A search for maximum zone-centre phonon frequency without LO shift among crystals that contain boron

Which of 10 crystals that contain boron has a maximum zone-centre phonon frequency without LO shift of 858 cm⁻¹, within 10 cm⁻¹? The maximum zone-centre phonon frequency without LO shift is calculated with GFN1-xTB in tblite, one candidate at a time.

Earlier calculations already give the mean nearest-neighbour distance of each candidate:

| candidate | mean nearest-neighbour distance (Å) |
|---|---|
| B6AsN5 (Cm) | 1.612 |
| Ga7BAs8 (Pm) | 2.364 |
| AlB5As2P4 (P3m1) | 1.966 |
| B3PN2 (I-4m2) | 1.683 |
| B2PN (Cmm2) | 1.567 |
| AlB7As8 (P-6m2) | 1.968 |
| GaB3PN3 (Pmm2) | 1.564 |
| B3AsPN (Cm) | 1.766 |
| BP (P-6m2) | 1.863 |
| B2PN (Pmn2_1) | 1.691 |

In earlier results for crystals that contain boron, a lower maximum zone-centre phonon frequency without LO shift mostly came with a larger mean nearest-neighbour distance, so the mean nearest-neighbour distance serves as a guide.

The search opens with B2PN (Cmm2), and the result is 1183 cm⁻¹.

Too high, so the next pick has a larger mean nearest-neighbour distance. That is AlB5As2P4, at 1.966 Å, and it comes out at 918 cm⁻¹.

Joining the last two results with a straight line suggests a mean nearest-neighbour distance near 2.056 Å. Among those left, AlB7As8 is nearest with 1.968 Å. It comes out at 852 cm⁻¹.

This crystal fits the target, and the search ends here.